Which of the 14 crystals that contain magnesium has a transverse speed of sound of 2.89 km/s, within 0.20 km/s? To answer this, candidates were calculated one after another with PBEsol in Quantum ESPRESSO 7.5. The table below gives the volume per atom of every candidate as known from previous calculations.

| candidate | structure | volume per atom (Å³) |
|---|---|---|
| MgCdC2O6 | R-3 | 10.3 |
| MgPb3Se4 | Pm-3m | 26.8 |
| MgMnTeSe | Pmm2 | 28.4 |
| Ca2MgS3 | Immm | 20.7 |
| MgB2C2 | P-3m1 | 7.3 |
| Mg3TiB8 | P6/mmm | 9.1 |
| MgGa4CdO8 | F-43m | 11.0 |
| BaSrMg4Sb4 | C2/m | 30.7 |
| MgZn2O3 | P3m1 | 11.8 |
| KMgP | P4/nmm | 24.3 |
| MgHgSe2 | P3m1 | 27.5 |
| Cs2MgZnF6 | Fm-3m | 14.7 |
| MgZr2IN3 | P4/mmm | 15.2 |
| MgTiIn2N4 | P-6m2 | 13.1 |

For crystals that contain magnesium, previous calculations indicate that those with a larger volume per atom mostly have a lower transverse speed of sound, and the next candidate was chosen on this basis.

Cs2MgZnF6 was calculated first, with a transverse speed of sound of 2.62 km/s.

Since the value was too low, MgTiIn2N4 was calculated next, its volume per atom of 13.1 Å³ being smaller. The result was 2.99 km/s.

As the value lies within the tolerance, this is the crystal sought, found after two runs.